# Which biaxial strain in the (0001) plane gives the wanted minimum direct gap for PtS2 (CdI2 type)

For PtS2 (CdI2 type), I need the biaxial strain in the (0001) plane that brings the minimum direct gap to 0.94 eV, within 0.01 eV. The runs use PBE in Elk 10.4.9. Structural relaxation was done separately, with rev-vdW-DF2. I have no settings other than -3.6, -2.4, -1.2 and 0 % to work with.

Starting point 0 %. Result: 0.69 eV. Since the first run sat at an extreme setting and gave too low a value, only one direction is left to search. The next run used -2.4 %. It gave 0.83 eV.

The last two points, joined by a straight line, put the target near -4.3 %. Closest available: -3.6 %. It gives 0.94 eV. That meets the target of 0.94 eV, and I end the search.